A minimum direct gap of 1.6 eV, with a tolerance of 0.1 eV, is to be found among 12 crystals that contain gallium. Each candidate is calculated separately with LDA in Quantum ESPRESSO. Structural relaxation was done separately with PBE, and the relaxed structures were used as input. The known values of mean atomic mass for all candidates are given in the following table.

```
candidate          mean atomic mass (u)
GaInN2 (I-42d)                       53
MgGa2O4 (spinel)                     33
Ga2O3 (Ia-3)                         37
GaAl3N4 (Pm)                         26
Sc2AlGaIn2N6 (Cm)                    42
ScGaN2 (P3m1)                        36
ScGaInN3 (C2/c)                      45
GaSbN2 (P3m1)                        55
AgGaS2 (I-42d)                       60
ScGaO3 (R3c)                         33
Sc4Ga3BN8 (Pm)                       32
AlGa2As2P (I-4m2)                    58
```

The choice was guided by a trend seen in earlier results for crystals that contain gallium: a higher mean atomic mass mostly comes with a smaller minimum direct gap.

A first calculation for ScGaN2 yields 2.2 eV. The value is too high. A candidate with a higher mean atomic mass, Sc2AlGaIn2N6 at 42 u, was calculated next and yields 1.6 eV. This is therefore the crystal that was being looked for, with the target of 1.6 eV met within tolerance.